Target: density of 4.37 g/cm³ for GaAlAs2 (R3m), within 0.01 g/cm³. Setting to vary: pressure. Calculations with MACE-MPA-0 in MACE 0.3.16. The available settings are 0, 0.5, 1, 1.5 and 2 GPa. Nothing in between can be run.

Initial setting 1 GPa. Got 4.41 g/cm³.

So far the value is too high. We know that pressure raises the density. That points to 0.5 GPa, which gives 4.38 g/cm³. This meets the target of 4.37 g/cm³. Done after two runs.